This search looks for the biaxial strain in the (001) plane that brings the mean nearest-neighbour distance of Si3Sn (P-4m2) to 2.4225 Å, to within 0.0030 Å, using r2SCAN calculations in VASP 6.6.1. Only the settings -3, -1.5, 0, +1.5 and +3 % are supported for runs.

The search starts at 0 %, where the result is 2.4379 Å.

The current value is too high. Since stretching a crystal usually moves its atoms apart, the next run uses −1.5 %, which gives 2.4218 Å.

That lies within the tolerance, which ends the search.